Here the question is which of 11 crystals with the Heusler structure reaches a linear thermal expansion coefficient at 300 K of 20.28 ×10⁻⁶/K within 0.50 ×10⁻⁶/K, answered by calculating one candidate at a time with PET-OMAD-S in UPET.

From earlier calculations, the Debye temperature is already known for every candidate. These values are collected below.

```
candidate  elastic Debye temperature (K)
LuNi2Sn                              267
YInAu2                               178
LiIn2Pd                              229
VAlFe2                               635
VGaFe2                               549
YPd2Sn                               216
VInFe2                               422
LuInPd2                              211
LiAl2Pt                              354
LiAl2Pd                              417
ZrZnIr2                              293
```

Since, for crystals with the Heusler structure, a higher Debye temperature has mostly been found together with a smaller linear thermal expansion coefficient at 300 K, this trend served as a guide for the choice.

For VAlFe2, the first candidate, the result is 7.88 ×10⁻⁶/K.

Since the value is below the target, the next choice is LiIn2Pd, whose Debye temperature is lower at 229 K. The result is 20.25 ×10⁻⁶/K.

The search thus ends with this crystal, which meets the target within the tolerance.